Among 13 crystals that contain lanthanum, the workflow searches for one with a maximum zone-centre phonon frequency without LO shift of 593.70 cm⁻¹ within 10.00 cm⁻¹. The maximum zone-centre phonon frequency without LO shift is obtained from MACE-MPA-0 calculations in MACE 0.3.16, one candidate at a time.

Each candidate's mean atomic mass is already known. The table below lists these values.

```
candidate     structure  mean atomic mass (u)
LaTiSeO2         P4/mmm                 59.55
LaB5P              P4mm                 31.99
La2LuScO6          P3m1                 59.37
La3Eu3Ga2O10       Fmm2                 65.11
CaLaScO4           I4mm                 41.13
RbLaIrO4           I4mm                 68.66
La2InRuO6          I4/m                 58.97
LaAl3O6              R3                 31.59
LaYCu2Te2O2        P4mm                 80.26
LaScInBiO6           Pm                 60.37
CaLaTa2O6         Fm-3m                 63.69
La2Y2Al2O9         P3m1                 43.57
La3ScTi2O9       P4/mmm                 46.76
```

Earlier results for crystals that contain lanthanum show that those with a higher mean atomic mass mostly have a lower maximum zone-centre phonon frequency without LO shift. The next candidate is chosen with this in mind.

For the first candidate, LaB5P, the calculation gives 1156.34 cm⁻¹. The last result exceeds the target, so LaYCu2Te2O2 is calculated next, with a higher mean atomic mass of 80.26 u. It gives 418.00 cm⁻¹. The last two results, joined by a straight line, meet the target at a mean atomic mass of about 68.77 u. Of the remaining crystals, RbLaIrO4 (68.66 u) is closest. It gives 528.76 cm⁻¹. By a straight line through the two latest results, the target lies near a mean atomic mass of 61.86 u. So next is LaScInBiO6, at 60.37 u: 613.39 cm⁻¹. From the last two points, a straight line predicts a mean atomic mass of roughly 62.30 u. The nearest remaining crystal is CaLaTa2O6, with 63.69 u. It yields 676.54 cm⁻¹. With CaLaTa2O6, the result moved away from the target instead of toward it. The mean atomic mass is a useful guide but not a complete one, and the search continues. Because the value is too high, the search turns to La3Eu3Ga2O10, which has a higher mean atomic mass (65.11 u). The calculation gives 591.46 cm⁻¹. This crystal is the one that was looked for, so the search ends here.